In this part we want to find which of 14 crystals that contain niobium has a maximum lasting d-shell moment of 0.176 μB, within 0.010 μB. The maximum lasting d-shell moment is calculated for one candidate at a time with PBEsol+DMFT in w2dynamics 1.1.5 on the bands of Quantum ESPRESSO 7.5. Before these calculations, the crystal structures had been relaxed with r2SCAN. The DMFT results are for the paramagnetic state at 600 K. For each candidate, the maximum instantaneous d-shell moment is known from previous calculations:

```
candidate   structure  max. instantaneous moment of a d shell (μB)
LiNbO3            R3c                                        1.359
TaNbC2           R-3m                                        1.656
Ta2NbN3          Amm2                                        1.569
NbGe2          I4/mmm                                        1.733
Sc2TaNbO8          P2                                        1.353
Nb3Sn           Pm-3n                                        1.746
NbAl           P4/mmm                                        1.716
Nb2AlC           R-3m                                        1.697
LiNbSe3           R3c                                        1.674
Hf2NbVN4           Cm                                        1.770
TiNbSi2Ge2       F222                                        1.717
NbPt        CsCl type                                        1.778
NbGaO2           R-3m                                        1.535
Hf5NbC3          P31m                                        1.696
```

Previous results for crystals that contain niobium suggest that the maximum instantaneous d-shell moment and the maximum lasting d-shell moment tend to rise together: a larger maximum instantaneous d-shell moment mostly means a larger maximum lasting d-shell moment. We let this guide our choice.

1. For Nb2AlC, our first candidate, we get a maximum lasting d-shell moment of 0.095 μB.
2. This is too low, so next we tried a crystal with a larger maximum instantaneous d-shell moment: NbPt, whose maximum instantaneous d-shell moment is 1.778 μB. It gives 0.280 μB.
3. Drawing a straight line through the two latest results, we expect the target near a maximum instantaneous d-shell moment of 1.732 μB. The closest remaining candidate is NbGe2 at 1.733 μB, which gives 0.076 μB.
4. From a straight line through the last two results, the target lies at a maximum instantaneous d-shell moment of about 1.755 μB. The nearest candidate left is Nb3Sn, with 1.746 μB, giving 0.176 μB.

So this is the crystal we were looking for.